**Picking one of the crystals of space group R-3m that contain silicon by its c-axis product of resistivity and mean free path**

Goal: a c-axis product of resistivity and mean free path of 26.0 ×10⁻¹⁶ Ω m², within 0.7 ×10⁻¹⁶ Ω m², among 8 crystals of space group R-3m that contain silicon. Method: PBEsol in VASP, applied to one candidate after another.

For each candidate, earlier calculations provide the Fermi velocity. These values are collected below.

| candidate | mean Fermi velocity (×10⁵ m/s) |
|---|---|
| ZrNbSi2 | 3.84 |
| HfNbSi2 | 4.09 |
| TaSiC2 | 6.71 |
| ZrMoSi2 | 3.49 |
| TaSiGe2 | 6.00 |
| TiVSi2 | 2.80 |
| TaSiB2 | 5.59 |
| TiNbSi2 | 3.58 |

Among crystals of space group R-3m that contain silicon, a higher Fermi velocity mostly goes with a smaller c-axis product of resistivity and mean free path. Earlier results show this. It guides which candidate to try next.

The first candidate is TaSiGe2. Its c-axis product of resistivity and mean free path comes out as 12.0 ×10⁻¹⁶ Ω m².

The result is too low. HfNbSi2 has a lower Fermi velocity, namely 4.09 ×10⁵ m/s. It comes out at 17.6 ×10⁻¹⁶ Ω m².

Too low. The next choice is TiVSi2, whose Fermi velocity is lower, at 2.80 ×10⁵ m/s. Its result is 26.3 ×10⁻¹⁶ Ω m².

That crystal meets the target of 26.0 ×10⁻¹⁶ Ω m². The search ends after three runs.